### Progress on adjusting biaxial strain in the (0001) plane to bring the band gap of Sc3Ga2InN6 (P3m1) to a target value

The question for Sc3Ga2InN6 (P3m1) is at which biaxial strain in the (0001) plane its band gap reaches 2.087 eV, within 0.020 eV. We answer it with r2SCANh calculations in the unnamed code. Before these calculations, the structures had already been relaxed with r2SCAN. Only the settings -3.6, -2.4, -1.2 and 0 % are available for runs.

The search begins at 0 %, with a result of 2.141 eV. The first run already used the setting at the end of the range, and its value came out too high. Only settings on one side remain, so the next run used −1.2 %, which gave 2.096 eV. This is within the tolerance. The search ends at −1.2 %, with 2.096 eV, after two runs in total.